## How I found the share of Br replaced by Cl for a chosen refractive index in CaBr2 (Pnnm)

I searched for the share of Br replaced by Cl at which the refractive index of CaBr2 (Pnnm) comes to 1.82, with a tolerance of 0.01, running PBEsol in VASP 6.6.1. Keep in mind that I can only compute at 0, 25, 50, 75 and 100 %.

My first run was at 100 %, which gives 1.69. A run at one limit of the range gave a value that is too low. The search can only move inward from there. Next comes 75 %, with a result of 1.73. A straight line through the last two runs reaches the target at about 19 %. The nearest setting I can use is 25 %, which gives 1.79. The last step helped but wasn't enough, so I went further to 0 %, which comes out at 1.82. That is within the tolerance, so I stopped there.

Here are all the runs I just described, in the order I made them:

| share replaced (%) | long-wavelength refractive index |
|---|---|
| 100 | 1.69 |
| 75 | 1.73 |
| 25 | 1.79 |
| 0 | 1.82 |